**Searching crystals that contain lithium for a wanted band gap**

The search covers 8 crystals that contain lithium. Target: a band gap of 2.240 eV, within 0.090 eV. Each run is one r2SCAN+rVV10 calculation in VASP for one candidate.

Each candidate's formation energy has been calculated before. The values are listed below.

```json
[
  {"candidate": "LiNbS3 (P4mm)", "formation energy (eV/atom)": -1.00},
  {"candidate": "Li2NbSbO6 (R-3)", "formation energy (eV/atom)": -2.34},
  {"candidate": "LiAlI4 (P-4m2)", "formation energy (eV/atom)": -0.94},
  {"candidate": "LiYS2 (R-3m)", "formation energy (eV/atom)": -2.19},
  {"candidate": "LiAg2Sn (Heusler)", "formation energy (eV/atom)": -0.21},
  {"candidate": "LiCdAs (half-Heusler)", "formation energy (eV/atom)": -0.57},
  {"candidate": "LiNbO3 (P4mm)", "formation energy (eV/atom)": -2.65},
  {"candidate": "LiNbSe3 (P4mm)", "formation energy (eV/atom)": -0.73}
]
```

In crystals that contain lithium, formation energy and band gap mostly move in opposite directions: a higher formation energy goes with a smaller band gap. Earlier results show this, and we use it here.

For LiNbSe3, the first candidate, the band gap is 0.000 eV.

Since the result is too low, we choose a crystal with a lower formation energy. This is Li2NbSbO6, at -2.34 eV/atom. Its result is 3.267 eV.

Since the result is too high, we choose a crystal with a higher formation energy. This is LiYS2, at -2.19 eV/atom. Its result is 2.285 eV.

This is the crystal we wanted. It took three runs.